Finding the biaxial strain in the (10-10) plane that gives ZnCuSeS (P3m1) a chosen Fermi velocity

We seek the biaxial strain in the (10-10) plane at which ZnCuSeS (P3m1) has a Fermi velocity of 3.798 ×10⁵ m/s, within 0.010 ×10⁵ m/s. The calculations use PBE in GPAW. The search is limited to the settings -2, -1, 0, +1 and +2 %.

The first run is at -1 %. It gives 3.913 ×10⁵ m/s.

This is too high. One run does not show which way to go. A second run at +1 % gives 3.792 ×10⁵ m/s.

The target of 3.798 ×10⁵ m/s is met within the tolerance. The search stops here.